## Adjusting the biaxial strain in the (110) plane to reach a set mean nearest-neighbour distance in V (bcc)

At which biaxial strain in the (110) plane does the mean nearest-neighbour distance of V (bcc) come to 2.5430 Å, within 0.0010 Å? This was determined from PBEsol calculations performed in VASP. Runs are available at 0, +0.5, +1 and +1.5 % and at no other settings.

The first calculation, at 0 %, gave 2.5623 Å. An extreme setting was used for the first run, and its value exceeded the target. The remaining candidates therefore all lay to one side of it. Moving to +1 % gave 2.5473 Å. The last two results, joined by a straight line, point to about +1.29 %. A calculation at the nearest available setting, +1.5 %, gave 2.5399 Å. Although the target of 2.5430 Å is bracketed by the results for +1 % and +1.5 %, two neighbouring settings, neither lies within the tolerance, so the search stops without a match. The closest result is 2.5399 Å, obtained with +1.5 %. Interpolating linearly, the target would be reached at roughly +1.29 %.